### Search over volume per atom for a given pressure of S (diamond)

For S (diamond), the pressure depends on the volume per atom. Runs with LDA in the unnamed plane-wave code find the volume per atom that gives 0 GPa, within 1 GPa. Calculations can be done at 16.768, 21.239, 22.357 and 24.291 Å³ and at no other setting.

Start at 24.291 Å³. The run gives −4 GPa. The value so far is too low. Since a smaller volume means a higher pressure, the next setting is 22.357 Å³. It gives 0 GPa. This matches 0 GPa within the tolerance. The search stops after two runs.